## Finding the biaxial strain in the (001) plane at which MnAg2SnS4 (I-42m) reaches a target mean nearest-neighbour distance

Calculations with PBEsol in VASP were used to determine the biaxial strain in the (001) plane at which MnAg2SnS4 (I-42m) attains a mean nearest-neighbour distance of 2.3978 Å, within 0.0010 Å. Within this study, runs can be made at -2, -1, 0, +1 and +2 % and at no other setting.

The first run, at 0 %, gives 2.4087 Å. At this stage the result was too high. It is known that stretching a crystal usually moves its atoms apart, so -2 % was chosen next, giving 2.3978 Å. The result agrees with the target of 2.3978 Å within the tolerance, so the search stopped here.